The aim is to identify which of 12 films with (11-20) faces has an ionisation energy of 7.587 eV, within 0.100 eV. The ionisation energy is calculated for one candidate at a time, using HSE06@PBE in GPAW 26.7.0. The atomic positions and cell parameters were fixed at the result of a preceding relaxation with PBE. For all candidates, the band gap has already been calculated. The values are collected below.

| candidate | crystal structure | film | band gap (eV) |
|---|---|---|---|
| RbLuSO(11-20) | R3m | 7.4 Å | 3.389 |
| B2PN(11-20) | P3m1 | 5.8 Å | 1.605 |
| LuYO3(11-20) | P3m1 | 7.2 Å | 4.309 |
| MgO(11-20) | P6_3/mmc | 7.0 Å | 4.532 |
| LiGaAsI(11-20) | R3m | 12.4 Å | 1.730 |
| Zn3CdS4(11-20) | P3m1 | 9.8 Å | 3.191 |
| ZnO(11-20) | wurtzite | 9.9 Å | 2.848 |
| GeSn2Te2Se(11-20) | P3m1 | 6.5 Å | 0.900 |
| Na2TaNbO6(11-20) | R-3 | 11.1 Å | 4.630 |
| AlGaSbAs(11-20) | R3m | 6.3 Å | 0.655 |
| Al2O3(11-20) | R3m | 9.1 Å | 4.981 |
| BaPbSeS(11-20) | R3m | 4.5 Å | 3.068 |

The selection of candidates is guided by earlier results for films with (11-20) faces, in which a larger band gap mostly goes with a higher ionisation energy.

The first candidate is GeSn2Te2Se(11-20), whose ionisation energy comes out as 4.901 eV. As the result is too low, a candidate with a larger band gap is taken next. For LuYO3(11-20) (4.309 eV), the calculation gives 5.821 eV. Being below the target, this result points to a crystal with a larger band gap. Al2O3(11-20), whose band gap is 4.981 eV, gives 8.045 eV. A straight line through the last two results places the target at a band gap of about 4.843 eV. Of the remaining candidates, Na2TaNbO6(11-20) comes closest, at 4.630 eV, and gives 7.608 eV. The value agrees with the target of 7.587 eV within the tolerance, so this crystal is the one being looked for.